# Finding the pressure that gives BaSrZrTiO6 (Pmmm) a chosen lattice parameter c

For BaSrZrTiO6 (Pmmm), I searched for the pressure that gives a lattice parameter c of 5.685 Å within 0.004 Å, using calculations with rigid-ion Morse in LAMMPS 22 Jul 2025. The settings available to me were 0, 2, 4, 6 and 8 GPa, and no others.

At 6 GPa, where I began, the value came out as 5.668 Å. The value so far was too low. Since pressure usually shortens the lattice parameters, I moved to 2 GPa, which gave 5.707 Å.

Using the last two runs for a linear estimate, I expected the target at roughly 4.3 GPa. At 4 GPa, the closest setting I had, the result was 5.687 Å. So the answer is 4 GPa, where the value is 5.687 Å. This took three runs.